Films that contain tellurium and their electron affinities: finding a match

So here's the problem: of 10 films that contain tellurium, which one has an electron affinity of 3.08 eV, to within 0.05 eV? We'll compute the electron affinity one candidate at a time, with PBEsol in SIESTA 5.4.2. One thing to keep in mind: the structures were relaxed beforehand with a different method, PBE.

From earlier calculations, we already know the band gap of each candidate:

| candidate | crystal structure | film | band gap (eV) |
|---|---|---|---|
| Ca4TeCI2(010) | C2/m | 4.2 Å | 1.5 |
| Ge2SnTe2Se(11-20) | P3m1 | 8.5 Å | 0.7 |
| BeTe(11-20) | wurtzite | 4.0 Å | 2.9 |
| MgZn4Te4Se(100) | Imm2 | 6.5 Å | 1.6 |
| Ge2TeS(010) | Cm | 6.0 Å | 0.8 |
| LaSbTe(100) | P4/nmm | 8.8 Å | 0.2 |
| GeSn2Te2Se(11-20) | P3m1 | 8.7 Å | 0.8 |
| PtBiTe(001) | P2_13 | 6.8 Å | 0.3 |
| In2TeS(100) | Pmn2_1 | 6.4 Å | 0.4 |
| ZnCd4Te5(100) | Imm2 | 6.9 Å | 1.7 |

The choice is guided by earlier results for films that contain tellurium, in which a larger band gap mostly came with a smaller electron affinity.

We start with Ge2TeS(010), and its electron affinity comes out at 4.18 eV. The value is above the target, so we move to ZnCd4Te5(100), with its larger band gap of 1.7 eV. It gives 3.61 eV. Too high. We go to a larger band gap and take BeTe(11-20), whose band gap is 2.9 eV. That gives 3.06 eV. Since the result is within the tolerance of the target value, this is the crystal we wanted.